# A target minimum direct gap among crystals of space group R3m

Among 13 crystals of space group R3m, we seek one with a minimum direct gap of 1.477 eV, allowing a deviation of 0.100 eV. Each candidate is calculated separately with WC, using FLEUR. Structural relaxation was done in a separate, earlier step with PBEsol, and the values here were computed on the resulting structures.

The following table lists the candidates together with their mean atomic masses, which were available beforehand.

```
candidate   mean atomic mass (u)
CdPbSeS                    107.7
CsGeBr3                     89.1
Mg2AsI                      62.6
CaTiO3                      27.2
ZnAlInO4                    38.7
CsGeCl3                     62.4
NbAu3Te3Se                 143.2
CsGeI3                     117.2
ScInN2                      46.9
KNbO3                       36.0
ZnHgS2                      82.5
Tl3SbS3                    118.7
PbTiO3                      60.6
```

Since earlier results for crystals of space group R3m show that those with a higher mean atomic mass mostly have a smaller minimum direct gap, the mean atomic mass served as a guide in choosing the next candidate.

1. The first candidate is NbAu3Te3Se, which gives 1.228 eV.
2. The value falls short, so Tl3SbS3 is calculated next, as its mean atomic mass of 118.7 u is lower. This gives 1.161 eV.
3. Contrary to the rule of thumb, Tl3SbS3 took the value further from the target. The mean atomic mass evidently does not decide the outcome by itself, and the search goes on. To bring the value up, the search turns to CdPbSeS, which has a lower mean atomic mass of 107.7 u. Its result is 1.522 eV.

This crystal is therefore the one the search was looking for, found after three runs.